The task is to find the biaxial strain in the (100) plane at which the volume per atom of Pt7IrSi8 (Pm) reaches 14.88 Å³, within 0.04 Å³. We answer it with PBE calculations in VASP 6.6.1. Calculations are available only at -3, -1.5, 0, +1.5 and +3 %, so the answer has to be chosen from among these settings.

The first run, at 0 %, gives 15.22 Å³. As the value we have is too high, we use the fact that stretching a crystal usually gives it more volume to decide where to go next. This points to -1.5 %, for which the calculation gives 14.97 Å³.

This moved towards the target but fell short, so we go further, to -3 %, and obtain 14.76 Å³. Although 14.88 Å³ falls between the results for the neighbouring settings -3 % and -1.5 %, neither of them comes within the tolerance, so the search ends without a match. Of the two, -1.5 % comes closest with 14.97 Å³, and interpolating linearly between them puts the target near -2.1 %.